At which share of Ti replaced by Hf does the formation energy of La2Ti2O7 (Fd-3m) reach -3.4658 eV/atom, within 0.0200 eV/atom? This is answered with MACE-MPA-0 calculations in MACE. Possible runs are restricted to the settings 0, 25, 50, 75 and 100 %.

Starting at 100 %, the value comes out as -3.7744 eV/atom. Next run: 50 %, which gives -3.6138 eV/atom. It was chosen because the first run used a setting at one end of the range and gave too low a value, so all remaining candidates lie on one side. The linear estimate from the last two runs is about 4 %. The nearest setting that can be used is 0 %. It gives -3.4551 eV/atom. This is within the tolerance, so the search stops here.